Nb5P6 (P6_3/mcm): adjusting the biaxial strain in the (0001) plane to reach a given strain normal to the plane

We want to know the biaxial strain in the (0001) plane for which the strain normal to the plane of Nb5P6 (P6_3/mcm) comes to 0.642 % within 0.100 %. Calculations with PBEsol, carried out in VASP, will tell us. Keep in mind that runs are available only at -1.5, -0.75, +0.75 and +1.5 %, so the answer has to be one of these values.

The first calculation, at +0.75 %, yields -0.609 %. Since the value is too low and a crystal that is stretched in a plane usually gets thinner across it, there is no need to test settings on the other side. The next run, at -0.75 %, produces 0.611 %. This lies within the tolerance of the target, so the search ends here.